At what biaxial strain in the (111) plane does the density of BaSrTi2O6 (Fm-3m) come to 5.526 g/cm³, within 0.010 g/cm³? Calculations with PET-MAD-S 1.6 in UPET will settle this. The calculations are limited to a fixed set of settings, namely 0, +1, +2 and +3 %, and no values in between are available.

The first calculation is done at 0 %. It gives 5.602 g/cm³. The value so far is too high. Since stretching a crystal usually lowers its density, the next setting should lie on the side this indicates, and so we take +1 %, which gives 5.521 g/cm³. That meets the tolerance, and we can stop after two runs.